There are 8 candidates, all of them crystals of three elements. We want one with an electronic permittivity of 5.160, accurate to 0.060. The calculations use r2SCAN+D3(BJ)-ATM, run in the unnamed code. All crystal structures had been optimized with r2SCAN before the calculations. Earlier calculations provide one number per candidate, the band gap. The table shows them.

```
candidate  structure  band gap (eV)
SiCN2         Pmn2_1          1.972
YNbO4         I4_1/a          4.362
ThZr2O6         C2/m          5.019
MgAl2O4          R3m          5.492
HfSiO4        I4_1md          3.966
ScNbO4        I4_1/a          3.843
SiGeO4        I4_1md          4.017
ThTi2O6         C2/m          3.438
```

Earlier results give us a guide for crystals of three elements. In them, the band gap and the electronic permittivity mostly move in opposite directions. So a larger band gap points to a lower electronic permittivity. A first calculation for YNbO4 yields an electronic permittivity of 4.421. The result falls short of the target. The next candidate should have a smaller band gap. We take ThTi2O6, whose band gap is 3.438 eV, and obtain 5.052. We are below the target. We therefore move to a smaller band gap. The candidate SiCN2 has 1.972 eV and gives 5.131. This is within the tolerance. So this crystal is the one we were looking for.